# Searching films with (11-20) faces for a target electron affinity

One candidate at a time, calculations with PBE+D4 in VASP 6.6.1 determine the electron affinity until one of 11 films with (11-20) faces gives 3.8 eV within 0.1 eV. A separate method, PBE, supplies the relaxed crystal structures used here. The following table gives the band gap of each candidate from earlier calculations.

| candidate | crystal structure | film | band gap (eV) |
|---|---|---|---|
| Zn2CdHgS4(11-20) | P3m1 | 10.0 Å | 1.487 |
| In2TeC(11-20) | R3m | 4.0 Å | 1.047 |
| AlBSb2(11-20) | R3m | 8.1 Å | 0.404 |
| Al5As3P2(11-20) | R3m | 6.0 Å | 0.357 |
| Sr2AgAuBi2(11-20) | P-6m2 | 4.9 Å | 0.584 |
| In4BiSbP2(11-20) | – | 9 Å, Bi at the surface | 0.798 |
| CsMgCl3(11-20) | P6_3/mmc | 14.9 Å | 4.693 |
| In2SbP(11-20) | – | 9 Å, Sb at the surface | 0.851 |
| Zn3Se2S(11-20) | P3m1 | 8.0 Å | 2.017 |
| Al2CuAgO4(11-20) | P-6m2 | 4.4 Å | 0.956 |
| CsRbI2(11-20) | R-3m | 13.5 Å | 3.358 |

Among films with (11-20) faces, a larger band gap mostly goes with a smaller electron affinity, according to earlier results. The search uses this to choose candidates.

The first result, for Zn2CdHgS4(11-20), is 4.4 eV.

Since the value lies above the target, the search picks Zn3Se2S(11-20), whose band gap of 2.017 eV is larger. It gives 3.8 eV.

With this match, the search concludes after two runs.